The goal is the strain along [110] under uniaxial stress at which NaBr (rock salt) has a transverse strain of 0.606 %, to within 0.060 %. Runs use PBEsol in VASP 6.6.1. The calculations can be run at -2, -1, +1 and +2 % and at no other settings.

At +2 %, the calculation gives -0.578 %. The current result is too low, and a crystal that is stretched in one direction usually shrinks across it. The search therefore moves to +1 % and obtains -0.299 %.

A straight line through the last two runs reaches the target at about -2.2 %. The nearest available setting is -2 %, which gives 0.596 %. The result lies within the tolerance, and the search ends after three runs.

Below is the full list of runs described above, in chronological order.

```
strain (%)  transverse strain (%)
2                          -0.578
1                          -0.299
-2                          0.596
```